We look for the strain along [001] under uniaxial stress at which Si2GeSn3N8 (Pm) has a band gap of 0.98 eV. A difference of 0.01 eV is allowed. The runs use PBEsol+D3 in SIESTA. Before these calculations, all structures had been relaxed with PBE. The choice is limited to -2, -1, 0, +1 and +2 %. A run at a setting in between is not possible.

The first run, at +2 %, gives 0.92 eV.

We started at an extreme setting. The value there is too low. This leaves settings on one side only. Next comes +1 %, with a result of 0.99 eV.

The result lies within the tolerance of the target value. We stop.

If we interpolate between the runs, we get 0.98 eV exactly at about +1.14 %.